For BaTiO3 (R3m), the biaxial strain in the (11-20) plane giving a maximum zone-centre phonon frequency without LO shift of 532 cm⁻¹ within 2 cm⁻¹ is located with r2SCAN calculations in the unnamed code. The settings available for runs are limited to -1.6, -0.8, 0, +0.8 and +1.6 %.

The first run, at 0 %, gives 543 cm⁻¹. Too high. A second run at +1.6 % is needed to establish the direction and gives 561 cm⁻¹. Linear estimation from the last two runs gives about -0.98 %. The run is made at -0.8 %, the closest available, with the result 533 cm⁻¹. With this, 532 cm⁻¹ is matched within the tolerance after three runs, and the search is closed.